Finding the pressure at which Zn3TeC (Pmmm) reaches a target volume per atom

We now ask at which pressure the volume per atom of Zn3TeC (Pmmm) reaches 15.8 Å³, to within 0.1 Å³, and we answer this with calculations using LDA in GPAW 26.7.0. The calculations, however, can be carried out only at 0, 4, 8 and 16 GPa, so any answer has to come from among these settings.

Starting at 0 GPa, we obtain 16.4 Å³.
To correct a value that is too high, we use the fact that pressure lowers the volume per atom. It points to 4 GPa as the next setting, for which we find 15.7 Å³.
The result therefore lies close enough to the target of 15.8 Å³, and we stop after two runs.
To reach exactly 15.8 Å³, interpolation between the runs indicates a setting of about 3.43 GPa.